On the biaxial strain in the (110) plane required for a given density of GaInCu2Se4 (I-4)

The question is at which biaxial strain in the (110) plane the density of GaInCu2Se4 (I-4) reaches 5.356 g/cm³, within 0.007 g/cm³. I approached it with PBE calculations in GPAW. No settings other than -0.75, 0, +0.75 and +1.5 % can be used for the runs.

At 0 %, the calculation gives 5.404 g/cm³. At this point the result is too high. It is known that stretching a crystal usually lowers its density, so the search moves to +1.5 %. This gives 5.305 g/cm³. Linearly, the target would be reached at about +0.73 %. The nearest setting available is +0.75 %, and it yields 5.355 g/cm³. The result is within the tolerance, which ends the search after three runs.